# Identification of a crystal of prescribed surface energy among films with (111) faces

Among 10 films with (111) faces, the one with a surface energy of 2.30 J/m², within 0.06 J/m², was sought. The surface energy was calculated for one candidate at a time with PBEsol in VASP 6.6.1.

Values of the mean nearest-neighbour distance, obtained in earlier calculations, are available for all candidates and are listed below.

<table>
<tr><th>candidate</th><th>crystal structure</th><th>film</th><th>mean nearest-neighbour distance (Å)</th></tr>
<tr><td>NdPt3(111)</td><td>Cu3Au type</td><td>4.7 Å</td><td>2.7736</td></tr>
<tr><td>TaCo3(111)</td><td>Cu3Au type</td><td>10.4 Å</td><td>2.4887</td></tr>
<tr><td>ScPd3(111)</td><td>Cu3Au type</td><td>6.8 Å</td><td>2.7494</td></tr>
<tr><td>LaTl3(111)</td><td>Cu3Au type</td><td>8.3 Å</td><td>3.2929</td></tr>
<tr><td>Rb2WCl6(111)</td><td>Fm-3m</td><td>5.7 Å</td><td>2.5822</td></tr>
<tr><td>Fe3Pt(111)</td><td>Cu3Au type</td><td>4.2 Å</td><td>2.5573</td></tr>
<tr><td>Ni(111)</td><td>fcc</td><td>14.0 Å</td><td>2.4353</td></tr>
<tr><td>Al2Au(111)</td><td>antifluorite</td><td>10.4 Å</td><td>2.5784</td></tr>
<tr><td>HgPt3(111)</td><td>Cu3Au type</td><td>6.9 Å</td><td>2.7749</td></tr>
<tr><td>LuPd3(111)</td><td>Cu3Au type</td><td>4.6 Å</td><td>2.7597</td></tr>
</table>

For films with (111) faces, earlier results indicate that the surface energy is mostly lower where the mean nearest-neighbour distance is larger. This was taken into account when the candidates were chosen. The first candidate is Al2Au(111), whose surface energy was calculated as 1.22 J/m². As the value fell short of the target, TaCo3(111), whose mean nearest-neighbour distance is smaller at 2.4887 Å, was calculated next and gave 3.08 J/m². A straight line through the last two results indicates a mean nearest-neighbour distance near 2.5263 Å. Among those left, Fe3Pt(111) (2.5573 Å) is nearest and gave 2.25 J/m². With this, the sought crystal was found after three runs in total.